We want to find the biaxial strain in the (001) plane at which HfTiN2 (Pmmn) has a mean nearest-neighbour distance of 2.13 Å, to within 0.01 Å. The calculations use PBEsol in VASP. Keep in mind that the runs are limited to -1.5, 0, +1.5 and +3 %.

We start at 0 % and get 2.15 Å. We are too high at the moment. Recall that stretching a crystal usually moves its atoms apart. Following that, we try −1.5 % next, which gives 2.13 Å. That meets the target, so we stop after two runs.